PET-OMat-S calculations in UPET are run one candidate at a time to find which of 8 crystals that contain hafnium has an isotopically pure lattice thermal conductivity at 300 K of 6 W/(m K), within 1 W/(m K). For the candidates, earlier calculations provide the transverse speed of sound listed here.

| candidate | structure | transverse speed of sound (km/s) |
|---|---|---|
| HfPdGe | half-Heusler | 2.284 |
| HfNiSn | half-Heusler | 2.739 |
| HfPtSi | half-Heusler | 2.510 |
| HfGeO4 | Pmn2_1 | 3.788 |
| HfNiSi | half-Heusler | 3.205 |
| HfO2 | Pca2_1 | 3.248 |
| Ba2HfTiO6 | P4mm | 3.580 |
| ZrHf3O8 | P2/m | 3.432 |

For crystals that contain hafnium, earlier results indicate that the isotopically pure lattice thermal conductivity at 300 K is mostly lower where the transverse speed of sound is higher, which informs the choice of candidate.

First, HfNiSi is calculated, giving 32 W/(m K). Since the result is too high, Ba2HfTiO6 is chosen for its higher transverse speed of sound (3.580 km/s). It gives 6 W/(m K). This is within the tolerance of the target, so this crystal is the one sought.